Dependence of the mean nearest-neighbour distance of Pt4Te2Se3S3 (Pm) on share of Pt replaced by Sn

The aim was to find the share of Pt replaced by Sn at which the mean nearest-neighbour distance of Pt4Te2Se3S3 (Pm) reached 2.5993 Å, within 0.0100 Å. This was determined by calculations with PBEsol in VASP 6.6.1. Only the settings 0, 25, 50, 75 and 100 % were accessible to the calculations.

Starting at 0 %, the calculation gave a value of 2.4681 Å. Since the first run already lay at an end of the range and fell below the target, the remaining choices lay on a single side. The search moved to 25 %, where the result was 2.4808 Å. Since the last step had not gone far enough, the next run was made beyond it, at 50 %, yielding 2.5098 Å. The direction of the last step was correct, but the target had not yet been reached. A run at 75 % gave 2.5982 Å. This met the target of 2.5993 Å within the tolerance, and no further runs were made.

The runs described above are listed below in the order in which they were made.

| share replaced (%) | mean nearest-neighbour distance (Å) |
|---|---|
| 0 | 2.4681 |
| 25 | 2.4808 |
| 50 | 2.5098 |
| 75 | 2.5982 |